This entry records a search among 10 point defects in crystals that contain tin for a maximum gap near the Fermi level of 0.51 eV, within 0.07 eV. I run PBEsol in the unnamed plane-wave code for one candidate at a time. For reference, here is the distance to the site's neighbours of every candidate from earlier calculations.

\begin{tabular}{lrrr}
\hline
candidate & crystal structure & defect & mean distance to neighbours (Å) \\
\hline
SnSiO4 & Cmmm & Al-doped, cell of 48 atoms & 1.929 \\
Al4SnO8 & C2/m & 8.33\% Pb & 2.278 \\
Sn2SeS3 & – & Zr-doped, sheet, cell of 36 atoms & 2.610 \\
ZnSnO3 & R-3 & Ge-doped, cell of 40 atoms & 2.228 \\
Ba2SnO4 & I4/mmm & Se-doped, cell of 35 atoms & 2.487 \\
Sn2S3 & Pnma & 6.25\% Bi & 2.750 \\
Si4SnC5 & Cm & Ga-doped, cell of 50 atoms & 2.036 \\
IrSnSe & P2\_1/c & Bi-doped, cell of 36 atoms & 2.728 \\
SnO2 & P4\_2/mnm & Se-doped, cell of 24 atoms & 2.473 \\
Si5SnC6 & P3m1 & Sb-doped, cell of 48 atoms & 2.067 \\
\hline
\end{tabular}

I rely on a trend seen in earlier results for point defects in crystals that contain tin: those with a larger distance to the site's neighbours mostly have a smaller maximum gap near the Fermi level.

Starting with Al-doped SnSiO4, I obtain a maximum gap near the Fermi level of 2.39 eV. The result is too high. Next is Bi-doped IrSnSe, whose distance to the site's neighbours is larger at 2.728 Å, and it gives 0.47 eV. That matches the target of 0.51 eV, so the search ends here after two runs.